Objective: find the biaxial strain in the (110) plane at which the strain normal to the plane of Fe6CoPt (P4/mmm) reaches −1.53 %, within 0.40 %. Method: PBEsol calculations in VASP. Only the settings -3, -1.5, +1.5 and +3 % can be run.

At −3 %, the first result is 4.35 %.

A crystal that is stretched in a plane usually gets thinner across it. With the value too high, this points to +1.5 % as the next setting. Result: −1.76 %.

The result meets the target of −1.53 % within tolerance. The search ends after two runs.